### Which of the crystals that contain magnesium has the wanted shear modulus

Which of 9 crystals that contain magnesium has a shear modulus of 69.3 GPa, within 2.0 GPa? The shear modulus is calculated with MACE-MPA-0 in MACE 0.3.16, one candidate at a time. For each candidate the formation energy is already known from earlier calculations:

| candidate | structure | formation energy (eV/atom) |
|---|---|---|
| Mg2CdAsP | Pmm2 | -0.3628 |
| MgZn5Se6 | R3 | -0.8073 |
| Mg3Si2GeP6 | P31m | -0.2559 |
| KMg9Co2 | P6/mmm | 0.1136 |
| MgSiO3 | R-3 | -2.8580 |
| Mg6TeS5 | P3m1 | -1.3101 |
| MgS | wurtzite | -1.4316 |
| MgRuO3 | Pnma | -1.7213 |
| Mg2ZnCdO4 | P-4m2 | -2.0467 |

Among crystals that contain magnesium, a higher formation energy mostly goes with a lower shear modulus, according to earlier results. We use this to choose the next candidate.

1. The first candidate is Mg6TeS5, with a shear modulus of 15.3 GPa.
2. The value falls short of the target, which points to a crystal with a lower formation energy. MgSiO3 has -2.8580 eV/atom, and its calculation gives 116.6 GPa.
3. From a straight line through the two latest results, we expect the target near a formation energy of -2.1352 eV/atom. The nearest remaining candidate is Mg2ZnCdO4 (P-4m2), with -2.0467 eV/atom, which gives 35.4 GPa.

We can now state the result of the search. Based on what has been computed and on the rule that directed the choices, the formation energy we are looking for lies between -2.8580 eV/atom and -2.0467 eV/atom. No untried candidate falls within these limits. The closest result remains that of Mg2ZnCdO4 (P-4m2), at 35.4 GPa.